### Search over thickness of a film with (111) faces for a set electron affinity in CdF2 (fluorite)

This brief seeks the thickness of a film with (111) faces that brings the electron affinity of CdF2 (fluorite) to 5.21 eV within 0.01 eV, using PBEsol in Quantum ESPRESSO 7.5. No settings other than 6.2, 9.3, 12.5 and 15.6 Å are available for calculation.

At 6.2 Å, the first result is 5.04 eV. The first run used a setting at one end of the available range, and its value was too low. Only settings on one side therefore remain, and the next is 12.5 Å, which gives 5.18 eV.

That moved towards the target but fell short. Going further, to 15.6 Å, gives 5.21 eV. That meets the target of 5.21 eV within the tolerance, and the search stops after three runs.